# Biaxial strain in the (010) plane needed to reach a target minimum optical phonon frequency in Li2PNO2 (Cmc2_1)

We look for the biaxial strain in the (010) plane at which the minimum optical phonon frequency of Li2PNO2 (Cmc2_1) equals 197 cm⁻¹, allowing a tolerance of 1 cm⁻¹. The answer comes from calculations with r2SCAN in the unnamed plane-wave code. Keep in mind that runs exist only for 0, +1, +2 and +3 %, so the answer must be one of these settings.

Run one is made at 0 %. It gives 203 cm⁻¹. The search began at one boundary of the settings, where the value proved too high. Moving to the only side left, it tries +1 % and finds 200 cm⁻¹. A linear estimate from the last two results puts the target near +2.0 %. We run the closest available setting, +2 %, and obtain 197 cm⁻¹. That result is close enough to the target of 197 cm⁻¹, and no further runs are needed.

For reference, the runs described in this section are listed below in the order they were performed.

```json
[
  {"strain (%)": 0, "min. optical phonon at Γ (cm⁻¹)": 203},
  {"strain (%)": 1, "min. optical phonon at Γ (cm⁻¹)": 200},
  {"strain (%)": 2, "min. optical phonon at Γ (cm⁻¹)": 197}
]
```